# Crystals of space group P2: screening by minimum direct gap

Which of 12 crystals of space group P2 has a minimum direct gap of 3.6 eV, within 0.1 eV? To answer this, the minimum direct gap is computed for each candidate in turn, with PBEsol in VASP.

The table below lists the formation energy of each candidate as obtained in earlier calculations.

```
candidate  formation energy (eV/atom)
Si2GeSnO8                       -2.19
MgZnW2O8                        -2.26
Hg2TeSe                         -0.13
Zr3HfO8                         -3.55
HfSiGeO6                        -2.62
HfSn3O8                         -2.22
GeSn3O8                         -1.74
MgCdW2O8                        -2.20
LuYTa2O8                        -3.39
MgHgW2O8                        -2.03
TaNbAl2O8                       -2.98
HfTi2SnO8                       -2.90
```

Earlier results for crystals of space group P2 show that a higher formation energy mostly goes with a smaller minimum direct gap. This tendency guided the choice of candidates.

LuYTa2O8 is calculated first and gives 4.4 eV.

Since the result is too high, HfTi2SnO8 is chosen next for its higher formation energy of -2.90 eV/atom. Its calculated value is 3.2 eV.

A straight line through the last two results puts the target at a formation energy of about -3.06 eV/atom. Of the remaining candidates, TaNbAl2O8 comes nearest, with -2.98 eV/atom, and gives 3.6 eV.

Its value lies within the tolerance, and it is thus the crystal sought.